# Finding the thickness of a film with (110) faces that gives Li2S (antifluorite) a chosen ionisation energy

Question: at which thickness of a film with (110) faces does the ionisation energy of Li2S (antifluorite) reach 5.64 eV, within 0.01 eV? Calculations with r2SCAN in VASP answer it. The accessible settings are limited to 4, 6, 8.1 and 10.1 Å.

At 4 Å the first run gives 5.46 eV. An extreme setting was tried first, and its value is too low. The search therefore moves to the remaining side, starting with 6 Å, which yields 5.57 eV. Right direction, too short a step. Going further, to 8.1 Å, gives 5.64 eV. The result is close enough to 5.64 eV, and the search is complete after three runs.